## Locating the pressure at which GaAlP2 (P3m1) reached the desired density

The search concerned GaAlP2 (P3m1): at which pressure would its density be 3.511 g/cm³, within 0.030 g/cm³? It was carried out with LDA in Quantum ESPRESSO. No settings other than 0, 5, 10 and 20 GPa could be used for the runs.

Starting at 20 GPa, the calculation gave 3.909 g/cm³.

Because pressure raises the density, and the value up to this point was too high, 5 GPa was taken as the next setting. It yielded 3.503 g/cm³. This lay within the tolerance of the target, and the search ended there after two runs.